## The share of As replaced by Sb that gives Al3GaAs3P (Pm) a chosen mean nearest-neighbour distance

For Al3GaAs3P (Pm), the mean nearest-neighbour distance depends on share of As replaced by Sb. The aim is a value of 2.476 Å, within 0.006 Å. The calculations are done with r2SCAN in VASP 6.6.1. The settings at which a calculation may be performed are restricted to 0, 33.3, 66.7 and 100 %.

Start at 33.3 %. The result is 2.442 Å. The result falls short of the target. A second run is needed to find the direction. At 66.7 % the value is 2.473 Å. The target is 2.476 Å, and this is within the tolerance. We stop here.